## Selection of crystals of three elements by elastic constant C11

Among 13 crystals of three elements, one with an elastic constant C11 of 417.6 GPa, within 10.0 GPa, was sought. Each candidate was calculated in turn with SevenNet-l3i5 in SevenNet.

Earlier calculations had already given the volume per atom for every candidate, as shown in the following table.

| candidate | volume per atom (Å³) |
|---|---|
| Sc3TiO6 (P-62m) | 14.334 |
| Cu6PtRh (P-6m2) | 12.696 |
| HfCoPt6 (P4/mmm) | 15.633 |
| Sc3In2N5 (I4/mmm) | 12.135 |
| Ga2CO (R3m) | 12.821 |
| Ga5CuSe8 (F-43m) | 22.382 |
| KPbF3 (cubic perovskite) | 22.707 |
| Sn2Te3Se (R-3m) | 33.782 |
| FeNi3Si4 (R3) | 11.275 |
| HfMo2N3 (P-3m1) | 10.919 |
| Ni3RuSi8 (P4/mmm) | 13.783 |
| Cu2SeO (R-3m) | 12.871 |
| Co2NiPt (P4/mmm) | 12.191 |

For crystals of three elements, earlier results indicated that the elastic constant C11 is mostly lower where the volume per atom is larger. This was used to pick candidates. Ga5CuSe8 was taken as the first candidate. Its elastic constant C11 was 50.4 GPa. Since the value was too low, HfMo2N3 was calculated next, as its volume per atom of 10.919 Å³ was smaller. The result was 420.4 GPa. This crystal met the target of 417.6 GPa and was therefore the one sought.